**A target band gap among crystals of space group Cm that contain sulfur**

Which crystal, of 8 crystals of space group Cm that contain sulfur, reaches a band gap of 1.5 eV, within 0.1 eV? Candidates are calculated singly with PBE in CP2K 2026.2. Before these calculations, each structure was relaxed with PBEsol.

For every candidate the mean atomic mass is known in advance:

| candidate | mean atomic mass (u) |
|---|---|
| Ge3Te2S | 84 |
| Al2Ga2Se3S3 | 53 |
| AlGaSeS2 | 48 |
| Ge5Te2Se2S | 81 |
| Hg2SeS | 128 |
| Sn4Te3S5 | 85 |
| Ge5Te3S2 | 81 |
| Al2GaInS6 | 43 |

The choice is guided by earlier results for crystals of space group Cm that contain sulfur: where the mean atomic mass is higher, the band gap is mostly smaller. First: Sn4Te3S5. Result: 0.0 eV. Since the value is too low, Al2GaInS6 is tried next for its lower mean atomic mass of 43 u. It gives 1.6 eV. This is the crystal that was looked for, so the search ends.